Calculations with PBEsol in Quantum ESPRESSO 7.5 were used to determine the biaxial strain in the (001) plane for which In2O3 (Ia-3) reaches a mean nearest-neighbour distance of 2.126 Å, within 0.002 Å. Calculations are available only at -2.4, -1.2, 0, +1.2 and +2.4 %, so the answer is limited to these settings.

The search began at 0 %, where the value is 2.138 Å. The value so far is too high, and since stretching a crystal usually moves its atoms apart, the next run moved to -2.4 %, which gave 2.118 Å. The last two runs, joined by a straight line, suggest roughly -1.4 %, and the nearest setting we could use, -1.2 %, yields 2.127 Å. With this the target of 2.126 Å is met within the tolerance, and the search is complete.